The question is at which share of Ga replaced by Al the volume per atom of Ga3BP3N (Amm2) reaches 15.883 Å³, within 0.030 Å³. Calculations with MACE-MPA-0 in MACE answer it. The set of accessible settings is limited to 0, 33.3, 66.7 and 100 %.

Run 1: 66.7 %. Result: 15.773 Å³.

This value is too low. One run does not show which way to go. A second run is therefore made at 0 %. It gives 16.012 Å³.

The last two results define a straight line. It meets the target near 36 %. The next run is at 33.3 %, the nearest available setting, and gives 15.873 Å³.

The tolerance is met. The search concludes with three runs in total.